Biaxial strain in the (11-20) plane needed for a chosen volume per atom in MgZnCd2O4 (P3m1)

The aim here is to find the biaxial strain in the (11-20) plane at which MgZnCd2O4 (P3m1) has a volume per atom of 14.50 Å³, to within 0.01 Å³. The runs were done with MACE-MPA-0 in MACE. Calculations are available only at the following settings: -1.5, -1, -0.5 and 0 %.

The search begins at 0 %, which gives 14.56 Å³. The value so far is too high. Since stretching a crystal usually gives it more volume, the next setting to try is -0.5 %, which gives 14.50 Å³. That is close enough to the target of 14.50 Å³, and the search ends.